The aim of this part was to find the biaxial strain in the (100) plane at which the band gap of Mg2AlCuSe4 (I-42m) reached 1.87 eV, within 0.01 eV. To answer this, calculations were run with r2SCAN+D4+SOC in the unnamed code. We were able to run the calculations at -3, -1.5, 0, +1.5 and +3 % and at no other settings.

I started at 0 %, which gave 1.97 eV. The value was above the target. Since one run could not show the direction, a second run was made at +1.5 %, which gave 1.93 eV. The last two runs, joined by a straight line, pointed to about +3.7 %. Since the nearest available setting was +3 %, the run was made there. It gave 1.87 eV. The result was within the tolerance, and the search ended here after three runs.

For reference, the runs from this section were collected in the following table in the order they were made.

| strain (%) | band gap (eV) |
|---|---|
| 0 | 1.97 |
| 1.5 | 1.93 |
| 3 | 1.87 |